## A search of sheets that contain sulfur by minimum direct gap

The goal is to find which of 12 sheets that contain sulfur has a minimum direct gap of 2.25 eV, within 0.06 eV. The minimum direct gap is calculated with rev-vdW-DF2 in VASP 6.6.1, one candidate at a time.

Earlier calculations give the mean nearest-neighbour distance for every candidate. We collect them in the following table.

| candidate | form | mean nearest-neighbour distance (Å) |
|---|---|---|
| Ga3In3Se4S2 | 2 layers | 2.4971 |
| MgSnP2S6 | 2 layers | 2.1933 |
| ZrSnS4 | 2 layers | 2.5656 |
| Cu2WS4 | 2 layers | 2.2659 |
| NbS2Br2 | single layer | 2.3988 |
| As2S3 | 2 layers | 2.2938 |
| PdPt3S8 | single layer | 2.3940 |
| Pb4TeSe2S | 2 layers | 2.8389 |
| Zr2Se3S | single layer | 2.6255 |
| TiZnAs2S8 | single layer | 2.2250 |
| GaIn3Se3S | 2 layers | 2.5610 |
| WMoTe3S | single layer | 2.5726 |

The choice of candidate follows earlier results. For sheets that contain sulfur, the minimum direct gap mostly falls as the mean nearest-neighbour distance rises.

I started with As2S3. The calculation gives 1.93 eV. Since the value is too low, the search moves to a smaller mean nearest-neighbour distance. The next candidate is MgSnP2S6, with 2.1933 Å. It gives 2.26 eV. The result lies within the tolerance. This crystal is the answer, found after two runs.